At which strain along [010] under uniaxial stress does the volume per atom of WMo3Te6Se2 (Cm) reach 24.08 Å³, to within 0.02 Å³? Calculations with rev-vdW-DF2 in VASP are used to find out. Only the settings -1.5, -1, -0.5 and 0 % are available for calculation.

A first calculation at 0 % yields 24.27 Å³.

As things stand the result is too high. We know that stretching a crystal usually gives it more volume, and this points towards -0.5 %. That setting gives 24.20 Å³.

From the last two runs, a linear estimate places the target near -1.36 %. The run at -1.5 %, the nearest available, yields 24.05 Å³.

As the target lies between the results for -1.5 % and -0.5 %, a run at -1 %, between them, comes next. It gives 24.13 Å³.

No available setting meets the tolerance. The neighbouring settings -1.5 % and -1 % give results on either side of 24.08 Å³, and the closest is -1.5 %, at 24.05 Å³. Interpolating linearly between them, the target would be reached at roughly -1.31 %.